The question is which of 14 crystals of space group Cmcm reaches a band gap of 3.636 eV within 0.300 eV. Each candidate gets its own r2SCAN calculation in VASP. The formation energy of each candidate is known from earlier calculations:

```
candidate,formation energy (eV/atom)
Y3TaO7,-3.747
Th3In5,-0.497
K2TeOF4,-2.479
TiSi2,-0.545
MgGeO3,-2.262
ThAl2Pt,-0.900
Ti2Ta,0.087
VAlO4,-2.877
NaBF4,-3.171
Al2SiO5,-3.151
NaAlF4,-3.643
Ca3Sn2O7,-2.607
TlGeI3,-0.624
NaGaF4,-2.971
```

The choice is guided by earlier results for crystals of space group Cmcm, where a higher formation energy has mostly come with a smaller band gap.

The first candidate is Y3TaO7, and its band gap comes out as 3.971 eV.

The result is too high. Next is NaAlF4, whose formation energy is higher at -3.643 eV/atom, and it gives 7.760 eV.

With NaAlF4 the value went the wrong way, contrary to the rule of thumb. The formation energy alone does not decide it, and I go on. To bring the value down I go to a higher formation energy: K2TeOF4 at -2.479 eV/atom gives 5.439 eV.

To bring the value down I go to a higher formation energy: MgGeO3 at -2.262 eV/atom gives 3.610 eV.

So this is the one, found after four runs.